## Searching crystals of three elements for a target Young's modulus

Using r2SCAN+D3(BJ) in VASP, we go through 10 crystals of three elements one by one, looking for a Young's modulus of 55 GPa within 4 GPa. Below is the volume per atom of each candidate, as found in earlier calculations.

```
candidate        volume per atom (Å³)
Be2AsI (P3m1)                    21.8
Hg4SeS3 (Pm)                     25.4
Rb2GeF6 (P-3m1)                  15.3
SrTl2O2 (R-3m)                   20.7
SrCaH4 (P4/mmm)                  14.7
Mg3ICl5 (P31m)                   24.7
Ga3AlN4 (P-43m)                  11.1
Ga2TeSe (R3m)                    27.5
Ga3As2P (Imm2)                   21.6
ZrPt2S6 (P-31m)                  20.9
```

Among crystals of three elements, a larger volume per atom has mostly gone with a lower Young's modulus in earlier results. We use that to guide the choice.

The first candidate is Mg3ICl5, and its Young's modulus comes out as 27 GPa. Below the target. Be2AsI has a smaller volume per atom, 21.8 Å³, and gives 54 GPa. This crystal meets the requirement, which finishes the search after two runs.